**Reaching a target mean nearest-neighbour distance in In6SbAs3P2 (Cm) by adjusting the share of In replaced by Al**

Using PET-MAD-S 1.6 in UPET, we look for the share of In replaced by Al that brings the mean nearest-neighbour distance of In6SbAs3P2 (Cm) to 2.608 Å, with a tolerance of 0.009 Å. The available settings are limited to 0, 16.7, 66.7, 83.3 and 100 %.

Our first try is at 66.7 %, which gives 2.456 Å. Since the value is too low and one run shows no direction, we add a run at 100 %. It comes out at 2.429 Å.

Wrong direction. Switching to the other side, at 0 %, we get 2.606 Å. This is close enough to the target, and no further runs are needed.